**Finding the strain along [010] under uniaxial stress that sets the volume per atom of HfTi3C2N2 (Pmm2)**

The task is to find the strain along [010] under uniaxial stress at which HfTi3C2N2 (Pmm2) has a volume per atom of 10.13 Å³, within 0.02 Å³. Each trial is a PBEsol calculation in VASP. It should be borne in mind that the computations are limited to -3, -1.5, 0, +1.5 and +3 %.

We begin at 0 % and obtain 10.22 Å³. It is known that stretching a crystal usually gives it more volume. With the present result too high, that points us towards -3 %, and the calculation there gives 10.03 Å³. A linear estimate from the last two runs puts the target at roughly -1.4 %. The nearest setting we can use is -1.5 %, and there the result is 10.12 Å³. This is within the tolerance, so the search stops here.